## Worked exercise: screening aluminium interstitials in crystals that contain antimony for a given defect formation energy

Out of 9 aluminium interstitials in crystals that contain antimony, the aim was to find one with a defect formation energy of 1.487 eV, allowing 0.020 eV. Candidates were calculated one after another with MACE-MPA-0 in MACE.

From earlier calculations, the maximum shift of a host atom was available for all candidates, as shown here.

| candidate | crystal structure | defect | max. shift of a host atom (Å) |
|---|---|---|---|
| AlInSbN | R3m | Al interstitial, cell of 29 atoms | 1.66 |
| Al4SbAsP2 | Cm | Al interstitial, cell of 33 atoms | 0.20 |
| InAlSb2 | P-4m2 | Al interstitial, cell of 33 atoms | 0.16 |
| AlIn2Sb3 | P3m1 | Al interstitial, cell of 25 atoms | 0.19 |
| AlGa5Sb6 | P3m1 | Al interstitial, cell of 37 atoms | 0.21 |
| Al2GaSb2As | Cm | Al interstitial, cell of 25 atoms | 2.54 |
| AlInSbAs | Pmm2 | Al interstitial, cell of 33 atoms | 0.11 |
| Al3Sb2As | P-4m2 | Al interstitial, cell of 25 atoms | 0.10 |
| Al3SbAs2 | P3m1 | Al interstitial, cell of 49 atoms | 0.16 |

For aluminium interstitials in crystals that contain antimony, earlier results indicated that a larger maximum shift of a host atom mostly went with a lower defect formation energy. We used this to choose among the candidates.

1. Starting with the Al interstitial in Al3Sb2As, we found a defect formation energy of 1.593 eV.
2. The last value exceeded the target, so the Al interstitial in AlGa5Sb6, with its larger maximum shift of a host atom of 0.21 Å, was calculated next, giving 1.495 eV.

The result was within the tolerance of the target, which identified this crystal as the one sought.